## Si5GeN8 (Pm) and its mean nearest-neighbour distance: a scan of biaxial strain in the (010) plane

This entry records a search for the biaxial strain in the (010) plane that brings the mean nearest-neighbour distance of Si5GeN8 (Pm) to 1.7362 Å, with a tolerance of 0.0007 Å. Each run uses PBEsol in VASP. Calculations are available only at -0.5, 0, +0.5 and +1 %.

Starting at 0 %, the result is 1.7419 Å. At this stage the result is too high. It is known that stretching a crystal usually moves its atoms apart, so the search moved to −0.5 %, which gave 1.7366 Å. The run at −0.5 % gives 1.7366 Å, which meets the target of 1.7362 Å. This took two runs in all.